The question was which of 12 films that contain lithium would reach an ionisation energy of 5.1 eV, to within 0.1 eV. To answer it, the ionisation energy was calculated for one candidate after another with PBE, using GPAW 26.7.0. For the geometry, structures that had previously been relaxed with PBEsol were used. Earlier calculations had given the band gap for each candidate, as shown in the following table.

\begin{tabular}{lrrr}
\hline
candidate & crystal structure & film & band gap (eV) \\
\hline
LiAlO2(11-20) & R-3m & 7.0 Å & 3.3 \\
LiCuBr2(100) & Pmn2\_1 & 8.0 Å & 2.1 \\
LiScS2(11-20) & P-6m2 & 4.3 Å & 2.0 \\
LiLa2TaO6(010) & P2\_1/c & 11.5 Å & 3.5 \\
LiBeBO3(010) & P-1 & 4.0 Å & 4.4 \\
LiZnSnAs2(11-20) & – & 8 Å, Zn at the surface & 0.2 \\
LiZnPS4(100) & I-4 & 11.4 Å & 2.7 \\
Li2MgPb(0001) & P6\_3/mmc & 4.3 Å & 0.3 \\
LiScTe2(11-20) & R3m & 6.9 Å & 1.0 \\
Li2GeO3(110) & Cmc2\_1 & 4.8 Å & 3.5 \\
LiC(010) & Immm & 4.8 Å & 3.6 \\
LiZnN(110) & half-Heusler & 10.3 Å & 0.6 \\
\hline
\end{tabular}

Among films that contain lithium, a larger band gap had mostly come with a higher ionisation energy in earlier results, so this trend was followed when picking candidates.

1. The first calculation was for Li2MgPb(0001), and the result was 2.6 eV.
2. Since the result was below the target, I moved to a larger band gap and took LiC(010) (3.6 eV). This gave 5.8 eV.
3. A linear estimate based on the last two results gave a band gap of about 2.9 eV. The closest remaining candidate, LiZnPS4(100) at 2.7 eV, gave 6.1 eV.
4. The result for LiZnPS4(100) moved away from the target, against the rule of thumb, which showed that the band gap was not all that mattered. The search continued. Since the result was above the target, I moved to a smaller band gap and took LiScTe2(11-20) (1.0 eV). This gave 5.1 eV.

The result was within the tolerance, so this crystal was the one looked for.